Among 15 crystals that contain cadmium, I looked for a volume per atom of 13.160 Å³ to within 0.900 Å³, calculating one candidate at a time with rSCAN in VASP 6.6.1. Here is the mean atomic mass of each candidate, known in advance:

```
candidate	mean atomic mass (u)
Cd2HgF6 (P-3m1)	59.9
CdTe (wurtzite)	120.0
CdPbS2 (P3m1)	95.9
Na2Cd3Te4 (P-43m)	99.3
CdTe2 (Pa-3)	122.5
ZnCd4Se5 (I-4m2)	91.0
MgCdO2 (P4/mmm)	42.2
NaCdO2 (P4/mmm)	41.8
CdPb3Se4 (C2/m)	131.2
ZnCdSe2 (P3m1)	83.9
CdHgTeSe (P3m1)	129.9
Mg2ZnCdSeS3 (Amm2)	50.2
CdO2 (Pa-3)	48.1
CdSiN2 (R3m)	42.1
YCd (CsCl type)	100.7
```

Earlier results offer a useful hint for crystals that contain cadmium. Those with a higher mean atomic mass mostly also have a larger volume per atom, so I chose with that in mind.

1. The first candidate is Na2Cd3Te4, and its volume per atom comes out as 34.573 Å³.
2. The value is too high, so the next candidate has a lower mean atomic mass: NaCdO2, at 41.8 u, giving 12.070 Å³.
3. A straight line through the last two results puts the target at a mean atomic mass of about 44.6 u. Of the remaining candidates, MgCdO2 comes nearest (42.2 u), and it gives 11.578 Å³.
4. With MgCdO2, the value went the wrong way despite the rule of thumb. Clearly the mean atomic mass is not the whole story, and the search continues. Falling short of the target, I turned to a crystal with a higher mean atomic mass, CdO2 at 48.1 u. It gives 12.557 Å³.

So this is the crystal the search was meant to find.